The target is a lattice parameter c of 5.430 Å for Sc2Cu2SeS3 (C2). A deviation of up to 0.003 Å is acceptable. We change the pressure and calculate with PET-MAD-S 1.6 in UPET. Keep in mind that only a few settings are available. They are 0, 0.5, 1 and 1.5 GPa.

Our starting point is 0 GPa. There the calculation gives 5.447 Å. The current value is too high. Here the physics helps, since pressure usually shortens the lattice parameters. The next setting is therefore 1 GPa. It gives 5.410 Å.

The last two runs define a straight line. That line hits the target near 0.46 GPa. We run at 0.5 GPa, the nearest setting, and obtain 5.429 Å. This is within the tolerance. So the search stops here.